Let us find, among 13 crystals of space group R-3, one whose volume per atom is 32.629 Å³ within 0.800 Å³. We calculate the candidates one by one with rev-vdW-DF2 in Quantum ESPRESSO 7.5.

We already know the mean atomic mass of every candidate, as listed below.

| candidate | mean atomic mass (u) |
|---|---|
| InGeTe3 | 114 |
| HfSnO3 | 69 |
| CdSnP2S6 | 49 |
| AgBiP2Se6 | 85 |
| SiSbTe3 | 107 |
| TiGeO3 | 34 |
| S | 32 |
| Sn2O3 | 57 |
| GeSbTe3 | 115 |
| GeBiTe3 | 133 |
| GeSiO3 | 30 |
| SiSbS3 | 49 |
| SbI3 | 126 |

Among crystals of space group R-3, a higher mean atomic mass has mostly gone with a larger volume per atom in earlier results, which tells us where to look.

We start with SbI3, which gives 41.600 Å³. Since the result exceeds the target, the next candidate has a lower mean atomic mass. This is AgBiP2Se6 (85 u), which gives 25.734 Å³. Using a linear estimate through the last two points, we aim for a mean atomic mass of about 103 u. That leads us to SiSbTe3, with 107 u, and the result is 32.277 Å³. That matches the target of 32.629 Å³, so the search ends with this crystal.